Question: at which biaxial strain in the (010) plane does ZrTaC2 (Pmm2) reach a strain normal to the plane of 0.86 %, to within 0.08 %? The answer comes from MACE-MPA-0 calculations run in MACE 0.3.16. The available runs cover -1, -0.5, +0.5 and +1 %, and nothing in between or beyond.

The first run, at +1 %, gives -0.78 %. So far the result is too low. We know that a crystal that is stretched in a plane usually gets thinner across it, so the search moves to -0.5 %. That run gives 0.41 %. Going by a straight line through the last two runs, the target should be at about -1.07 %. Running at the nearest setting, -1 %, gives 0.83 %. This is close enough to the target of 0.86 %, and the search ends after three runs.